This section determines the biaxial strain in the (001) plane that brings the in-plane stress of Sr2NbRuO6 (I4/m) to -2.5 GPa, to within 0.5 GPa, using PBEsol as implemented in VASP. Calculations are available only at the settings -1.6, -0.8, +0.8 and +1.6 %.

The first run, at +0.8 %, gives 2.6 GPa.

At this stage the value was too high. It is known that more stretching needs more tensile stress. The search therefore turned to -0.8 %, and the result was -2.8 GPa. That result is within the tolerance, and the search is complete after two runs.